Searching crystals of space group P4/nmm for a chosen elastic constant C33

This search goes through 8 crystals of space group P4/nmm, calculating one elastic constant C33 at a time with rVV10 in the unnamed code, until one comes within 1 GPa of 38 GPa.

The table below collects the volume per atom of the candidates, taken from earlier calculations.

| candidate | volume per atom (Å³) |
|---|---|
| SrCdPF | 20.6 |
| CuO | 12.1 |
| SnO | 18.7 |
| CaCdPF | 18.8 |
| GeO | 15.0 |
| GeSnO2 | 16.8 |
| TiNbSe | 19.2 |
| CdPbPF | 20.9 |

In earlier results for crystals of space group P4/nmm, the volume per atom and the elastic constant C33 mostly rise together, so a larger volume per atom points to a higher elastic constant C33. This guides the choice. First, we calculate TiNbSe. The result is 62 GPa. Too high. The next choice is GeO, with a smaller volume per atom of 15.0 Å³, and it yields 36 GPa. That is too low. Moving to a larger volume per atom, we take GeSnO2, whose volume per atom is 16.8 Å³. Its result is 39 GPa. This result meets the tolerance, so this crystal is the one we wanted.